**BP (zinc blende): finding the biaxial strain in the plane normal to [001] that gives the wanted volume per atom**

This report tracks a search: we vary the biaxial strain in the plane normal to [001] for BP (zinc blende) until its volume per atom reaches 12.14 Å³ within 0.02 Å³, calculating with r2SCAN in the unnamed code. We restrict the search to 0, +0.5, +1, +2 and +2.5 %, since the setup allows runs at these settings only.

At +1 %, the first calculation yields 11.86 Å³.

The last run leaves the value too low. It is known that stretching a crystal usually gives it more volume. Accordingly, the next run takes +2 %, giving 12.04 Å³.

By a linear estimate, the target lies at about +2.56 %. The run at +2.5 %, the nearest available setting, gives 12.14 Å³.

The result matches 12.14 Å³ within the tolerance, and the search stops after three runs.